# Hunting for a particular electron affinity among sheets that contain tellurium

The task is to find, among 9 sheets that contain tellurium, one with an electron affinity of 3.851 eV, give or take 0.050 eV. Candidates are calculated one by one with PBE+D3(BJ) in GPAW. Each structure had first been relaxed with PBE, a separate method from that used for the calculations themselves.

The table that follows sets out the band gap for each candidate, taken from earlier calculations.

```
candidate  band gap (eV)
BiSbTe3            0.824
GaTe               1.437
Bi4Te3S3           0.478
Bi4TeS5            1.015
Bi2Te2S            0.847
AlInCdTe4          0.195
Ga3TeSe2           1.713
InTe               1.158
Bi2Te3             0.927
```

For sheets that contain tellurium, past results indicate that the band gap and the electron affinity tend to move in opposite directions. A larger band gap therefore points to a smaller electron affinity, which informs the next choice.

The search opens with Bi4Te3S3, and the result is 5.077 eV.

That is too high, so the next candidate should have a larger band gap: GaTe, with 1.437 eV. It gives 3.874 eV.

This crystal is the one the search set out to find.